Biaxial strain in the (110) plane as a control parameter for the density of GaAs (zinc blende)

The density of GaAs (zinc blende) was calculated with VASP 6.6.1 at the PBEsol level for several values of the biaxial strain in the (110) plane, until a value of 5.219 g/cm³ was reached within 0.010 g/cm³. No runs are possible at settings other than -1, 0, +1 and +2 %.

The first calculation, performed at 0 %, yielded 5.296 g/cm³. The value obtained so far was too high. Since stretching a crystal usually lowers its density, the search moved to +2 %, which gave 5.141 g/cm³. A linear estimate based on the last two results places the target near +1.0 %. The closest available setting is +1 %, at which 5.219 g/cm³ was obtained. Agreement within the tolerance was thereby reached after three runs, and the search was ended.

The following table collects every run described in this section, in the sequence in which it was carried out.

```
strain (%),density (g/cm³)
0,5.296
2,5.141
1,5.219
```